# Adjusting the biaxial strain in the (001) plane to reach a target mean nearest-neighbour distance in Zn2SeS (P-4m2)

For Zn2SeS (P-4m2), the aim was to find the biaxial strain in the (001) plane at which the mean nearest-neighbour distance reaches 2.3689 Å, to within 0.0010 Å. The calculations were made with Stillinger-Weber in LAMMPS 22 Jul 2025. As it stands, we can compute results at -3, -2, -1 and 0 % and at no other settings.

At 0 %, the first calculation gave 2.3893 Å. With the result too high, I relied on the fact that stretching a crystal usually moves its atoms apart. That points towards −2 %, which gave 2.3756 Å.

A linear estimate based on the last two runs gives about −3.0 %, so I took the nearest available setting, −3 %. It gave 2.3695 Å. As this is within the tolerance, no further runs were needed. The search took three runs in total.